This search looks for the thickness of a film with (100) faces that gives GeO2 (rutile) a band gap of 2.5 eV, within 0.1 eV. All runs use PBEsol+D3(BJ) in GPAW 26.7.0. The crystal structures had been relaxed with PBE before these calculations. Runs can only be done at the following settings: 4.5, 6.7, 9 and 11.2 Å.

At 11.2 Å, the first calculation gives 1.7 eV. The first run already used the setting at one end of the range, and the result came out too low. That leaves only the settings on one side, so the next run uses 6.7 Å, which gives 2.1 eV. The last step went the right way but not far enough, so we go further, to 4.5 Å. It gives 2.5 eV. That lands within the tolerance, so we are done after three runs.